The aim is to find, among 11 crystals that contain nitrogen, a crystal whose minimum direct gap is 1.55 eV to within 0.10 eV. Candidates are calculated one after another using LAK in VASP. Prior to these calculations, all structures were relaxed using PBE.

The mean atomic mass of each candidate is already known and is listed below.

| candidate | structure | mean atomic mass (u) |
|---|---|---|
| ScAl3B2N6 | P3m1 | 19.3 |
| Al4InN5 | R3m | 29.3 |
| Si2PbN4 | I-42d | 45.6 |
| CdGeAsN | P3m1 | 68.5 |
| Zn2SiSnN4 | Pc | 41.7 |
| In3B5N8 | C2 | 31.9 |
| Si3N4 | I-43d | 20.0 |
| ScGa3N4 | P-6m2 | 38.8 |
| NbNO | I4_1md | 41.0 |
| GaAlN2 | I4_1/amd | 31.2 |
| V3Sb3N8 | Pm | 45.0 |

In earlier results for crystals that contain nitrogen, the mean atomic mass and the minimum direct gap mostly move in opposite directions, so that a higher mean atomic mass tends to accompany a smaller minimum direct gap. This informs the choice of candidate. The first result, for In3B5N8, is 2.77 eV. Being too high, the last result points to a higher mean atomic mass. Si2PbN4, with 45.6 u, is calculated next and gives 1.48 eV. This candidate satisfies the target within the tolerance, which completes the search after two runs.